13 crystals that contain iridium are candidates. Goal: density 5.217 g/cm³ within 0.600 g/cm³. The density of each is computed in turn with PBEsol in VASP. The mean atomic mass of each candidate is already known:

| candidate | mean atomic mass (u) |
|---|---|
| Na4IrO4 (I4/m) | 38.7 |
| IrW (CsCl type) | 188.0 |
| Al4NiPtIr2 (Pm) | 93.3 |
| RhIr3 (C2/m) | 169.9 |
| In2Ir (I4/mcm) | 140.6 |
| Na4IrRuO6 (C2) | 40.1 |
| CoIrMo2 (P3m1) | 110.8 |
| Co2PtIr (C2/m) | 126.3 |
| Li2GaIr (F-43m) | 69.0 |
| Ni6IrRuSi6Ge2 (R3) | 60.0 |
| KLuIrO4 (I4mm) | 67.2 |
| LaIr3 (R-3m) | 178.9 |
| Ir3Ru (Imm2) | 169.4 |

Among crystals that contain iridium, a higher mean atomic mass mostly goes with a higher density, according to earlier results. The search uses this.

1. Ni6IrRuSi6Ge2 is calculated first: 8.335 g/cm³.
2. Too high. Next is Na4IrO4, with the lower mean atomic mass of 38.7 u, giving 4.897 g/cm³.

This is the crystal that was sought. The search ends.